To find the biaxial strain in the (001) plane that brings the density of AlGaB4N6 (Pm) to 4.19 g/cm³ within 0.01 g/cm³, runs with r2SCAN in VASP are made at several settings. Runs could be performed at -3, -2, -1 and 0 % and at no other settings.

Starting at -3 %, the value obtained is 4.34 g/cm³.

The value so far was too high. Since stretching a crystal usually lowers its density, the next run moved to -1 %, which gave 4.19 g/cm³.

The result falls within the tolerance, which concluded the search.